A search among crystals that contain indium for a crystal with a given effective electron mass

Which of 10 crystals that contain indium has an effective electron mass of 0.372 mₑ, within 0.020 mₑ? We answer this by calculating one candidate at a time with PBE in ABINIT 10.8.3.

Earlier calculations already give the band gap for every candidate. These values are collected in the following table.

```
candidate,band gap (eV)
Sc2AlIn2N5 (Imm2),1.52
YGaIn2N4 (Cm),0.44
AlGaIn2S6 (R3),0.68
Y2Sc2AlInN6 (C2),1.09
YInN2 (R-3m),1.44
GaIn3P4 (Cm),0.48
ScGaIn2O6 (R3),2.27
VInSi2O8 (I-4m2),1.07
Be2InN2Cl (P-6m2),0.82
Li2In2SiGe3O12 (P1),2.69
```

The choice is guided by earlier results for crystals that contain indium. In those, crystals with a larger band gap mostly show a larger effective electron mass.

Run 1: ScGaIn2O6, which gives 0.281 mₑ.

Since we are below the target, we move to a larger band gap. Li2In2SiGe3O12, at 2.69 eV, gives 0.370 mₑ.

This value matches the target of 0.372 mₑ, so the crystal is the one sought, and we stop here.